## Progress on a search of crystals that contain hafnium by band gap

Which of the 11 crystals that contain hafnium reaches a band gap of 1.68 eV, within 0.09 eV? We answer this by calculating candidates one at a time with HSEsol in VASP. Before these calculations, the structures had already been relaxed with r2SCAN+D3(BJ).

For each candidate we already know the mean atomic mass, as shown below.

<table>
<tr><th>candidate</th><th>mean atomic mass (u)</th></tr>
<tr><td>HfPtSe4 (P2/m)</td><td>115</td></tr>
<tr><td>HfTiSe3S (C2/m)</td><td>83</td></tr>
<tr><td>Hf2TiSe3S3 (Cm)</td><td>82</td></tr>
<tr><td>HfPtTe4 (P2/m)</td><td>147</td></tr>
<tr><td>ZrHfTi2S8 (P2/m)</td><td>52</td></tr>
<tr><td>Hf2TeSeS2 (Pm)</td><td>105</td></tr>
<tr><td>ZrHf2TiSe6S2 (Cm)</td><td>86</td></tr>
<tr><td>ZrHfCl8 (P2)</td><td>55</td></tr>
<tr><td>Zr2HfS6 (P-31m)</td><td>61</td></tr>
<tr><td>HfS2 (CdI2 type)</td><td>81</td></tr>
<tr><td>ZrHf2TiBr4N4 (Fmm2)</td><td>73</td></tr>
</table>

We let earlier results guide the search. For crystals that contain hafnium, those with a higher mean atomic mass have mostly shown a smaller band gap. A first run for ZrHfCl8 yields 4.84 eV. The target lies lower, so we went to a crystal with a higher mean atomic mass: HfPtSe4, at 115 u, which gives 0.65 eV. A straight line through the last two results puts the target at a mean atomic mass of about 100 u. Of the remaining candidates, Hf2TeSeS2 (105 u) comes nearest, and it gives 0.26 eV. For Hf2TeSeS2 the value went the wrong way, which shows that the mean atomic mass alone does not decide the outcome. Since the value is too low, we picked HfS2, which has a lower mean atomic mass of 81 u. The result is 1.74 eV. With this value inside the tolerance, the search is complete and this crystal is the answer.